A search for a target density of BaSr2Ti3O9 (P-3m1) by adjusting the biaxial strain in the (0001) plane

For BaSr2Ti3O9 (P-3m1), the biaxial strain in the (0001) plane is varied until the density reaches 5.47 g/cm³ within 0.02 g/cm³, with each run calculated by rigid-ion Morse in LAMMPS 22 Jul 2025. At settings other than -2, -1, 0, +1 and +2 %, no runs could be done.

We start at 0 %, which gives 5.39 g/cm³. Up to this point the value was too low. It is known that stretching a crystal usually lowers its density, so the search moved to -2 % and obtained 5.56 g/cm³.

From a straight line through the last two runs, the target should be reached near -0.9 %. The run at -1 %, the nearest available setting, gives 5.47 g/cm³. This is within the tolerance, so the search ended after three runs.